**Dependence of the density of Al4GaP5 (R3m) on biaxial strain in the (0001) plane**

For Al4GaP5 (R3m), the biaxial strain in the (0001) plane is adjusted until the calculated density lies within 0.008 g/cm³ of 2.547 g/cm³. All runs use PET-OMat-S in UPET 0.3.1. Runs can be performed at 0, +1, +2 and +3 %, and at no other setting.

The first run, at 0 %, gives 2.644 g/cm³. The current result is too high, and stretching a crystal usually lowers its density. The search therefore moves to +2 %. Result: 2.566 g/cm³.

Right direction, insufficient step. Next run at +3 %: 2.527 g/cm³. The target 2.547 g/cm³ is bracketed by the results for the adjacent settings +2 % and +3 %, and neither result is within the tolerance. Of the two, +2 % comes closer, at 2.566 g/cm³. Interpolating linearly, the target would be reached near +2.5 %.